## Searching sheets that contain chlorine for a target electron affinity

Which of 9 sheets that contain chlorine has an electron affinity of 5.493 eV, within 0.090 eV? The electron affinity is determined for one candidate at a time with CP2K using PBE. The geometries entering these calculations stem from an earlier relaxation with PBEsol.

The table below lists the band gap of each candidate, taken from earlier calculations.

\begin{tabular}{lr}
\hline
candidate & band gap (eV) \\
\hline
YClO & 5.14 \\
SbCl3 & 2.80 \\
NiHgCl4 & 1.54 \\
MgNiCl4 & 1.54 \\
NbSeSCl2 & 1.46 \\
InCl3 & 3.98 \\
MnNiCl4 & 0.68 \\
AsCl3 & 3.00 \\
YBiCl2O2 & 3.83 \\
\hline
\end{tabular}

For sheets that contain chlorine, earlier results show that the band gap and the electron affinity mostly move in opposite directions, with a larger band gap usually coinciding with a smaller electron affinity, and the search made use of this.

The first candidate is YBiCl2O2, whose electron affinity comes out as 3.254 eV.

As the result falls short of the target, the search turns to a crystal with a smaller band gap, namely MnNiCl4 (0.68 eV), and obtains 5.465 eV.

This crystal is therefore the one that was sought, and the search ended there.